## Adjusting biaxial strain in the (100) plane to reach a target in-plane stress in Cd2SeS (C2/m)

For Cd2SeS (C2/m), the biaxial strain in the (100) plane is sought at which the in-plane stress equals -1.7 GPa to within 0.2 GPa. The calculations employ PET-OMat-S and were run in UPET. Runs are possible at -1.5, -0.75, +0.75 and +1.5 % and at no other settings.

The initial run was made at +1.5 % and produced 1.3 GPa. Because more stretching needs more tensile stress, a value that is too high indicates which side of the range to pursue. The run at -0.75 % was chosen on that basis and yields -0.8 GPa. A linear estimate from the last two results places the target at about -1.71 %. The run was made at -1.5 %, the closest setting available, and yielded -1.7 GPa. This value agrees with the target of -1.7 GPa within the tolerance, and the search ends here.